Selection of crystals of space group R3m by effective electron mass

Calculations with PBE in CP2K are made, one candidate after another, to find which of 9 crystals of space group R3m reaches an effective electron mass of 0.405 mₑ within 0.040 mₑ. The band gap of each candidate, known from earlier calculations, is listed in the table below.

| candidate | band gap (eV) |
|---|---|
| Sc2AlIn2N5 | 0.99 |
| BaCaTi2O6 | 2.47 |
| Si3SnC4 | 0.66 |
| CsLiICl | 3.64 |
| Li3NbTe3S | 1.46 |
| ScInO3 | 2.08 |
| Al4GaP5 | 1.64 |
| Al5AsP4 | 1.40 |
| Zn4HgS5 | 0.82 |

The choice follows a trend seen in earlier results for crystals of space group R3m, in which a larger band gap mostly goes with a larger effective electron mass.

The search begins with Si3SnC4. Its effective electron mass is calculated to be 0.299 mₑ. A larger band gap is called for, as the last value was too low. For Zn4HgS5, with a band gap of 0.82 eV, the calculation gives 0.132 mₑ. This runs counter to the guiding tendency: Zn4HgS5 is further from the target than before. The band gap accounts for the result only in part, and the search continues. As the result falls short of the target, the next candidate should have a larger band gap. Li3NbTe3S, with 1.46 eV, gives 1.303 mₑ. On a linear estimate from the two most recent results, the target corresponds to a band gap near 0.97 eV. The closest remaining candidate is Sc2AlIn2N5, at 0.99 eV. Its result is 0.383 mₑ. Its value lies within the tolerance, and this crystal is accordingly the one that was sought. The search required four runs.